To find the share of Si replaced by Sn that gives SiO2 (P6_322) a band gap of 2.0 eV within 0.1 eV, I ran a series of PBEsol calculations with VASP 6.6.1. Only a fixed set of settings could be run, namely 0, 25, 50, 75 and 100 %.

A first run at 25 % resulted in 3.4 eV.

The result lay above the target, and with only one run the direction was unclear. A run at 75 % gave 2.3 eV.

A straight line through the last two runs reaches the target at about 89 %. The nearest available setting is 100 %, and it gave 2.0 eV.

This is within the tolerance, so the search ended there after three runs.